### Matching a required Fermi velocity within crystals of space group Fm-3m

Which of 13 crystals of space group Fm-3m has a Fermi velocity of 6.34 ×10⁵ m/s, within 0.10 ×10⁵ m/s? The Fermi velocity is calculated with PBEsol in FLEUR MaX-R8.1, one candidate at a time. Structures were relaxed beforehand with r2SCAN. Each candidate is listed with its known mean atomic mass:

```
candidate	mean atomic mass (u)
InAu3	176.4
TiCu3	59.6
VMo3	84.7
TaMo3	117.2
SrMg3	40.1
TiW3	149.8
Ca3In	58.8
NbMo3	95.2
W3Mo	161.9
LaMg3	53.0
VW3	150.6
CaMg3	28.2
V3W	84.2
```

The choice is guided by earlier results for crystals of space group Fm-3m: a higher mean atomic mass usually comes with a higher Fermi velocity.

For LaMg3, the first candidate, the Fermi velocity is 5.26 ×10⁵ m/s. The value lies below the target, so V3W is chosen for its higher mean atomic mass, 84.2 u. It yields 4.33 ×10⁵ m/s. Contrary to the rule of thumb, the result for V3W moved away from the target, which shows that mean atomic mass is not all that counts. Since the value is too low, TaMo3 is taken next for its higher mean atomic mass of 117.2 u. The result is 6.88 ×10⁵ m/s. Drawing a straight line through the two most recent results points to a mean atomic mass of roughly 110.2 u. Among the candidates left, NbMo3 lies closest, at 95.2 u, and its calculation returned 6.78 ×10⁵ m/s. The value lies above the target, so VMo3 is chosen for its lower mean atomic mass, 84.7 u. It yields 6.27 ×10⁵ m/s. That is close enough to the target, and this crystal is the one looked for.